Searching crystals that contain boron for a target minimum direct gap

Using HSE06@PBE in GPAW 26.7.0, we calculated the minimum direct gap for one candidate at a time in order to find which of 9 crystals that contain boron reaches 1.6 eV within 0.1 eV. The geometries were taken from earlier relaxations performed with LDA.

Below, the candidates are listed together with their previously known mean atomic mass.

```
candidate	structure	mean atomic mass (u)
GaBP2	R3m	35.6
Al5BPN5	P3m1	20.6
In3BN4	P3m1	51.4
GaB2PN2	P3m1	25.1
NbBO4	I4_1/amd	28.0
B3SbAs2	Imm2	50.7
In7BAs2P6	Pm	71.9
BP	wurtzite	20.9
GaBSbAs	R3m	69.3
```

Among crystals that contain boron, earlier results show that a higher mean atomic mass generally goes with a smaller minimum direct gap. This trend guided the choice of candidates.

The first candidate, Al5BPN5, gave a minimum direct gap of 2.5 eV.

Since the value was too high, GaBP2 was calculated next, its mean atomic mass of 35.6 u being higher. The result was 2.2 eV.

A linear estimate based on the two latest results puts the target near a mean atomic mass of 65.6 u. The nearest remaining candidate is GaBSbAs, with 69.3 u, which yielded 1.6 eV.

This crystal thus satisfies the target of 1.6 eV and concludes the search.